**Finding the biaxial strain in the (001) plane that gives SiGeSnS6 (Cc) a chosen band gap**

At which biaxial strain in the (001) plane does the band gap of SiGeSnS6 (Cc) reach 2.699 eV, to within 0.005 eV? Calculations with HSE06@PBE in GPAW 26.7.0 are used to find out. All structures had first been relaxed with r2SCAN, and the calculations were then done on them. Calculations can be run only at the following settings: -3, -2, -1 and 0 %.

The search starts at 0 %. The result there is 2.795 eV.

With the first setting already at the limit of the range and its result too high, every remaining candidate lies on one side. Next in line is -2 %, with a result of 2.748 eV.

The last step went the right way but not far enough, so the next run is at -3 %, further on. It gives 2.701 eV.

The result falls within the tolerance, so no further runs are needed. In all, three runs were made.